Our task is to find, among 9 crystals that contain lithium, a crystal whose formation energy is −1.922 eV/atom, within 0.070 eV/atom. We use PBE in the unnamed code and calculate one candidate after another. Here is the volume per atom for each candidate, as found in earlier calculations:

\begin{tabular}{lrr}
\hline
candidate & structure & volume per atom (Å³) \\
\hline
Ca2LiAg3 & P-3m1 & 23.5 \\
Na5Li2AgO4 & C2/m & 14.8 \\
Li3SI & R3 & 21.2 \\
NaLiSc2Te4 & P4/mmm & 26.6 \\
Na4LiF5 & I4/mmm & 12.2 \\
LiNb2BiO6 & P4/mmm & 13.1 \\
LiAgF2 & Pmn2\_1 & 13.6 \\
LiZrTa & P6\_3/mmc & 18.2 \\
Li2CuWMoO8 & P1 & 11.3 \\
\hline
\end{tabular}

Here is a helpful pattern from earlier results: among crystals that contain lithium, the volume per atom and the formation energy mostly rise together. So we let the volume per atom guide our choice. First we calculate LiNb2BiO6 and get a formation energy of −2.015 eV/atom. Since the result is too low, the next candidate should have a larger volume per atom. We take LiAgF2 (13.6 Å³) and get −1.925 eV/atom. So this is the crystal we were looking for, and the search stops here after two runs.